## Effect of strain along [111] under uniaxial stress on the transverse strain of K2SeBr6 (Fm-3m)

The strain along [111] under uniaxial stress at which K2SeBr6 (Fm-3m) attains a transverse strain of 0.39 %, within 0.06 %, is sought through calculations with PBE in GPAW. Values exist only at -2, -1, +1 and +2 %, with no intermediate settings.

A first calculation at +1 % yields -0.24 %. The result is too low, and because a crystal that is stretched in one direction usually shrinks across it, the correction points toward -1 %. The run there gives 0.27 %. The last step went the right way but not far enough, so -2 % is next, giving 0.57 %. The search finds no suitable setting. Results for -2 % and -1 %, which are neighbours, bracket 0.39 % without either falling within the tolerance. Interpolating linearly between them gives about -1.4 %, while the closest actual setting is -1 %, at 0.27 %.